Tuning the volume per atom of LiGaO2 (P4/mmm) by strain along [001] under uniaxial stress

At what strain along [001] under uniaxial stress would the volume per atom of LiGaO2 (P4/mmm) reach 8.55 Å³, within 0.01 Å³? Calculations with SevenNet-l3i5 in SevenNet were used to find out. Only a fixed set of settings was available for the simulations: -3, -2, -1 and 0 %.

Starting at 0 %, the calculation returned 8.68 Å³. The value so far was too high. Since stretching a crystal usually gives it more volume, the next run used -2 %, which gave 8.60 Å³. Fitting a straight line to the last two runs gave an estimate of about -3.2 %. The closest available setting was -3 %, and it yielded 8.56 Å³. This settled it: -3 % gave 8.56 Å³, meeting the target of 8.55 Å³ after three runs.